Strain along [110] under uniaxial stress needed to reach a target volume per atom for Na2Te (antifluorite)

Sought here is the strain along [110] under uniaxial stress that gives Na2Te (antifluorite) a volume per atom of 32.82 Å³ within 0.02 Å³. The values come from PET-OMat-S in UPET. At settings other than -1.6, -0.8, 0, +0.8 and +1.6 %, no runs can be done.

A first calculation at 0 % returns 32.89 Å³. Next is −0.8 %, chosen because stretching a crystal usually gives it more volume and the value so far is too high. It gives 32.78 Å³. The search ends without a match. Results for −0.8 % and 0 %, which are neighbours among the available settings, lie on either side of 32.82 Å³, yet both fall outside the tolerance. The nearer one is −0.8 %, with 32.78 Å³. Linear interpolation puts the target at roughly −0.51 %.